Which of 13 crystals of 5 elements has a longitudinal speed of sound of 5.18 km/s within 0.10 km/s? To answer this, candidates were calculated one after another using SevenNet-l3i5 as implemented in SevenNet 0.13.0.

Each candidate's mean nearest-neighbour distance is already known from earlier calculations, and the values are tabulated as follows.

```
candidate      structure  mean nearest-neighbour distance (Å)
Mg4Si2GeSnO12         P1                                1.785
Sr2Ti2P2OF2       I4/mmm                                2.378
SiGeSnPbO8            P2                                1.898
ZnBe2CdTeSe3        Pmm2                                2.391
BaSrHfTiO6          Pmmm                                2.183
TaNbIr4Mo2Si4         Pm                                2.470
CsHf2AlS5O          Amm2                                2.319
AlGaIn4As5P           Cm                                2.559
HfTiSiGeO8         I-4m2                                1.758
Na4SiGeS4O2           Cm                                2.153
ZrHfTiGeO8           I-4                                1.882
HfGa2Cu2SnO8        Imm2                                2.026
Ga4In2Sb3As2P         Pm                                2.557
```

Among crystals of 5 elements, a larger mean nearest-neighbour distance has in earlier results mostly gone with a lower longitudinal speed of sound. The selection of candidates was guided accordingly.

The first candidate is Mg4Si2GeSnO12, for which the longitudinal speed of sound comes out at 6.16 km/s.

The value lies above the target. The next candidate, HfGa2Cu2SnO8, has a larger mean nearest-neighbour distance of 2.026 Å and yields 5.24 km/s.

Its value matches the target of 5.18 km/s within the tolerance, so this is the crystal being looked for.